Among 11 crystals that contain sulfur, we are looking for a volume per atom of 19.1 Å³, within 0.4 Å³, calculating one candidate after another with PBE in GPAW 26.7.0.

The table gives the known mean atomic mass of each candidate.

```
candidate   structure  mean atomic mass (u)
Ga3Ge2BiS8       C222                  58.6
Pt3SnPbTeS        R3m                 153.0
Sn2TeS3          Ima2                  76.9
ZnPb2S3          P3m1                  96.0
Ge8Se5S3         C2/m                  67.0
Pb2SeS             Cm                 131.4
NaAgS            Pnma                  54.3
Pb6Te3Se2S         C2                 151.3
SnSb2Te2S2      I-4m2                  97.4
Mg2SeS           R-3m                  39.9
Co2NiS4          C2/m                  43.5
```

Earlier results for crystals that contain sulfur show that those with a higher mean atomic mass mostly have a larger volume per atom. We use this to guide the choice. The search opens with SnSb2Te2S2. Its volume per atom is 28.8 Å³. The value is too high, so we went for Mg2SeS, which has a lower mean atomic mass of 39.9 u. It gives 19.3 Å³. With that, we have found the crystal we wanted, and no further candidates need checking.